### Picking a crystal by its density of states near the Fermi level from crystals that contain ruthenium

The question is which of 11 crystals that contain ruthenium has a density of states near the Fermi level of 0.51 states/eV per atom, to within 0.04 states/eV per atom. To answer it, we calculate the density of states near the Fermi level candidate by candidate, using PBE in PySCF. Keep in mind that the structures were first relaxed with PBEsol, and only then were the values calculated with another method. The mean atomic mass is already known for every candidate. Here it is:

| candidate | mean atomic mass (u) |
|---|---|
| TiAlNiRu (P4mm) | 59 |
| MnCoRuSi (F-43m) | 61 |
| La2AlRuO6 (P4/mmm) | 50 |
| RuPbO3 (cubic perovskite) | 71 |
| RuWCN (P-6m2) | 78 |
| HgRu2Si (P4/mmm) | 108 |
| LaRu3Si2 (P6/mmm) | 83 |
| LuRuB (P-62m) | 96 |
| Ru4SiGe (P-6m2) | 84 |
| AgRu3 (P4/mmm) | 103 |
| RuMoCN (P-6m2) | 56 |

Earlier results tell us something useful about crystals that contain ruthenium: when the mean atomic mass is higher, the density of states near the Fermi level is mostly higher as well. This guides which candidate we pick.

Our first candidate, AgRu3, gives 1.26 states/eV per atom. That is too high, so next we try a crystal with a lower mean atomic mass: TiAlNiRu, whose mean atomic mass is 59 u. It gives 0.36 states/eV per atom. We are below the target, which points to a higher mean atomic mass. The next candidate is RuPbO3, with a mean atomic mass of 71 u, and it gives 0.61 states/eV per atom. A straight line through the last two results puts the target at a mean atomic mass of about 66 u. Of the crystals left, MnCoRuSi comes nearest, with 61 u, and it gives 0.49 states/eV per atom. This crystal matches the target of 0.51 states/eV per atom, so we are done after four runs.